## Screening elemental crystals by Drude plasma energy

Which of 12 elemental crystals has a Drude plasma energy of 6.1 eV, within 0.2 eV? We calculate the Drude plasma energy one candidate at a time with PW91 in VASP 6.6.1.

We start from the volume per atom of the candidates, which earlier calculations provide and the following table shows.

| candidate | structure | volume per atom (Å³) |
|---|---|---|
| Cu | fcc | 12.0 |
| Na | bcc | 36.4 |
| Si | I4_1/amd | 15.5 |
| Mo | bcc | 15.9 |
| Li | hcp | 20.3 |
| Li | fcc | 20.3 |
| Sc | hcp | 24.4 |
| Mg | hcp | 22.9 |
| W | bcc | 16.2 |
| Pt | fcc | 15.8 |
| Sn | I4_1/amd | 28.4 |
| Al | I4_1/amd | 19.3 |

We let earlier results guide the choice: for elemental crystals, the Drude plasma energy is mostly lower where the volume per atom is larger.

The first candidate is Li (fcc), and its Drude plasma energy comes out as 6.6 eV.

Too high, so we turn to a larger volume per atom and pick Mg (22.9 Å³). The result is 7.7 eV.

Contrary to the rule, Mg lands further from the target, so other factors besides the volume per atom matter. We continue. Since the value is too high, we choose Sn, with a larger volume per atom of 28.4 Å³, and obtain 8.9 eV.

This result for Sn departs from the target despite its volume per atom, so the rule of thumb has limits. The search goes on. Since the value is too high, we choose Na, with a larger volume per atom of 36.4 Å³, and obtain 6.0 eV.

With this the target 6.1 eV is reached, and this crystal is our answer. The search uses four runs.